Searching for a wanted minimum direct gap across crystals of three elements

Here we search among 11 crystals of three elements for a minimum direct gap of 0.9 eV. A result within 0.1 eV counts as a match. We calculate the candidates one after another with r2SCAN in VASP. The atomic positions and cell shapes come from an earlier relaxation with rev-vdW-DF2.

We already know the mean atomic mass of every candidate. It is shown in the table below.

\begin{tabular}{lrr}
\hline
candidate & structure & mean atomic mass (u) \\
\hline
AlBN2 & Amm2 & 16 \\
GeSb2Te4 & R3m & 118 \\
AlB2N3 & Amm2 & 15 \\
Ge7SnSe8 & Cm & 79 \\
Ga2Ge2O5 & P-3m1 & 41 \\
Ag2TeO3 & Pma2 & 65 \\
Sc2Ge2O5 & P-3m1 & 35 \\
Cd2PI & P3m1 & 96 \\
MoBr2O2 & Cc & 58 \\
InBN2 & Pmm2 & 38 \\
WMo3S8 & P-6m2 & 61 \\
\hline
\end{tabular}

Earlier results for crystals of three elements show that those with a higher mean atomic mass mostly have a smaller minimum direct gap. We can use this to guide our choice among the candidates.

To begin, we calculate AlBN2 and obtain a minimum direct gap of 3.6 eV.

Since the value exceeds the target, the next candidate should have a higher mean atomic mass. The calculation for Cd2PI, whose mean atomic mass is 96 u, gives 0.4 eV.

A straight line through the last two results puts the target at a mean atomic mass of about 84 u. Of the candidates left, Ge7SnSe8 comes nearest, with 79 u, and it gives 1.1 eV.

Here the search stops without a result. If we follow the rule that guided it and look at the values gathered so far, the mean atomic mass we are after should be between 79 u and 96 u. No untried candidate sits inside those bounds. Of all the crystals we computed in three runs, Ge7SnSe8 came closest, with a value of 1.1 eV.